Which of 13 crystals that contain selenium has a band gap of 0.808 eV, within 0.100 eV? To answer this, the candidates are calculated one at a time with mBJ in VASP 6.6.1. The geometry of each crystal was relaxed beforehand, using LDA. The candidates and their known values of mean atomic mass are shown below.

```
candidate	structure	mean atomic mass (u)
Cs2Zn3SeN2	P6/mmm	71.1
Hg2SnSe4	I-4	119.4
Cd2Sn2Se3S	R3m	91.4
Na4SeSO8	F222	23.6
GeSeS	Pc	61.2
ZnCdSeS	R3m	72.2
CdHg2Se3	C222	125.1
CdSe	zinc blende	95.7
Si3GeSe4S4	P1	50.1
ZnCdSe2	P-4m2	83.9
Mg3Te2Se	P3m1	67.8
TaVSe5	Pm	89.5
Pb3SeS2	P-3m1	127.4
```

Earlier work on crystals that contain selenium gives a rule. A higher mean atomic mass mostly means a smaller band gap. The search follows this rule.

1. The search begins with Mg3Te2Se, which gives 3.133 eV.
2. This is too high. So the next candidate should have a higher mean atomic mass. It is CdSe, with a mean atomic mass of 95.7 u. It gives 2.010 eV.
3. By a linear estimate, the target needs a mean atomic mass of about 125.6 u. Among the remaining crystals, CdHg2Se3 is closest (125.1 u). It gives 0.685 eV.
4. A straight line through the last two results puts the target at a mean atomic mass of about 122.4 u. Of the candidates left, Hg2SnSe4 comes nearest, at 119.4 u. It gives 0.904 eV.

So this crystal meets the target of 0.808 eV. The search stops.